The minimum direct gap of InCuO2 (P6_3/mmc) should come to 1.167 eV, within 0.005 eV. Runs with r2SCAN+D3(BJ) in the unnamed plane-wave code search for the biaxial strain in the (0001) plane that gives it. Runs are possible only at 0, +1.2, +2.4 and +3.6 %.

The search starts at +3.6 %, which gives 1.128 eV. The opening run took the outermost setting and fell short of the target. This leaves a single direction open. Moving to +1.2 % gives 1.195 eV. The linear estimate from the last two runs is about +2.2 %, so the next run is at +2.4 %, the nearest setting: 1.164 eV. This is within tolerance of the target, so the search ends.

For reference, here are all runs described above, in the order they were made:

```
strain (%)  minimum direct gap (eV)
3.6                           1.128
1.2                           1.195
2.4                           1.164
```